# Thickness of a film with (10-10) faces as a control parameter for the band gap of CdSe (wurtzite)

The band gap of CdSe (wurtzite) was calculated with SIESTA 5.4.2 at the vdW-DF2 level for several values of the thickness of a film with (10-10) faces, until a value of 1.39 eV was reached within 0.04 eV. The atomic positions and cell parameters had been optimized with r2SCAN before these calculations were performed. Only the settings 3.7, 7.5, 11.2 and 14.9 Å could be sampled in the calculations.

The first calculation, performed at 14.9 Å, yielded 1.05 eV. The first run was performed at an end of the range of settings and fell short of the target. The remaining candidates therefore lay on one side only, and the calculation was repeated with 11.2 Å, giving 1.18 eV.

The result moved toward the target without reaching it. A run at 7.5 Å, further in the same direction, gave 1.38 eV. With this value, the target is reproduced within the tolerance, and the search was terminated.